The task: among 8 films that contain vanadium, find a crystal with an ionisation energy of 7.1 eV, within 0.1 eV. VASP with r2SCAN calculates one candidate after another. Before these calculations, the crystal structures were relaxed with PBE. Earlier calculations provide the following values of the band gap for the candidates.

| candidate | crystal structure | film | band gap (eV) |
|---|---|---|---|
| V2Mn2O7(110) | C2/m | 15.3 Å | 0.8 |
| BiVO4(110) | I4_1/amd | 10.5 Å | 2.8 |
| VAlO4(100) | I-4m2 | 7.4 Å | 1.6 |
| VO2(001) | rutile | 4.3 Å | 0.2 |
| NbVO5(100) | Pmn2_1 | 9.3 Å | 1.9 |
| TiVO4(010) | Cmmm | 6.6 Å | 0.4 |
| LaVO4(100) | I4_1/amd | 7.5 Å | 3.5 |
| CaV2O6(110) | C2/m | 10.4 Å | 2.8 |

Earlier results for films that contain vanadium show that those with a larger band gap mostly have a higher ionisation energy, and this guides the choice of the next candidate.

A first calculation for CaV2O6(110) yields 7.6 eV. Too high, so we pick a crystal with a smaller band gap, namely NbVO5(100) at 1.9 eV. It yields 7.1 eV. That matches the target of 7.1 eV, and the search stops after two runs.